The task is to find, among 9 crystals of three elements, a crystal with a mean nearest-neighbour distance of 2.3378 Å, within 0.0300 Å. Candidates are calculated one after another with r2SCAN in GPAW 26.7.0. Each candidate's mean atomic mass is available beforehand and is shown in the table.

```
candidate  structure  mean atomic mass (u)
Sr2PbO3         Immm                 71.74
MnAl2O4       spinel                 24.70
ZrHfC2        P4/mmm                 73.43
Li3SbTe4       P-43m                 81.62
TiSiN2          R-3m                 25.99
LiGaTe2       I4/mcm                 82.97
Be4InAu3          R3                 92.72
MgTi2O4       spinel                 26.29
Ta6SiGe         Pm-3                148.30
```

Among crystals of three elements, a higher mean atomic mass has mostly been found together with a larger mean nearest-neighbour distance in earlier results. The search makes use of this.

The first candidate is LiGaTe2, and its mean nearest-neighbour distance comes out as 2.8241 Å. This is too high, so a crystal with a lower mean atomic mass is chosen next: TiSiN2, with a mean atomic mass of 25.99 u. It gives 1.9817 Å. The value is below the target, which points to a higher mean atomic mass. Accordingly, ZrHfC2 (mean atomic mass 73.43 u) is calculated and gives 2.3387 Å. With this value the target of 2.3378 Å is met within the tolerance, and this crystal is taken as the one sought.